Searching crystals that contain germanium for a wanted minimum optical phonon frequency

Among 11 crystals that contain germanium, I searched for one with a minimum optical phonon frequency of 73.2 cm⁻¹, to within 4.0 cm⁻¹, calculating candidates one by one with PBE in CP2K. For reference, here is the bulk modulus of every candidate from earlier calculations.

```
candidate	structure	bulk modulus (GPa)
GeSnPb2	R3m	33
GeSn2C	P-4m2	65
HfNiGe2	Pmc2_1	109
Ge9Pb	Imm2	53
Ta2SiGe	Pmm2	173
HfPtGe	half-Heusler	151
TaGe2	P6_222	145
Si2Ge3Sn	P3m1	60
Ge2Sn3	P4/mbm	46
Ge3C	P3m1	85
SiGe	P-3m1	74
```

I rely on a trend seen in earlier results for crystals that contain germanium: those with a higher bulk modulus mostly have a higher minimum optical phonon frequency.

The first candidate is Ge9Pb, and its minimum optical phonon frequency comes out as 38.6 cm⁻¹. That is too low, so I take a crystal with a higher bulk modulus: Ge3C, with 85 GPa. It gives 51.6 cm⁻¹. Drawing a straight line through the two most recent results, the target corresponds to a bulk modulus of roughly 138 GPa. Of the candidates left, TaGe2 (145 GPa) is nearest, and its result is 72.9 cm⁻¹. I stopped here, since this crystal fits the target of 73.2 cm⁻¹.